# Screening crystals of three elements for a target volume per atom

The task is to find, among 10 crystals of three elements, a crystal whose volume per atom is 11.2 Å³ within 0.8 Å³. We use PET-OMAD-S in UPET 0.3.1 and calculate one candidate after the other. For every candidate, the mean atomic mass is known in advance. Here are the values:

```
candidate	structure	mean atomic mass (u)
MgSc3B8	P6/mmm	20
Al3Sb2P	P3m1	59
CdHgAs4	P222_1	102
CsHgBr3	cubic perovskite	115
Cd2TeS	P-4m2	96
Mg5ZnO6	C2/m	24
Sr2HfO4	I4/mmm	60
MgHgS2	P6_3mc	72
MgReAs2	R3m	90
TiMoH	Cm	48
```

Earlier results for crystals of three elements show that those with a higher mean atomic mass mostly have a larger volume per atom. We use this to guide the choice.

First we calculate Mg5ZnO6 and obtain 9.4 Å³. Too low. Next is TiMoH, whose mean atomic mass is higher, at 48 u. Its result is 11.0 Å³. This is within the tolerance, so this crystal is the one we were looking for.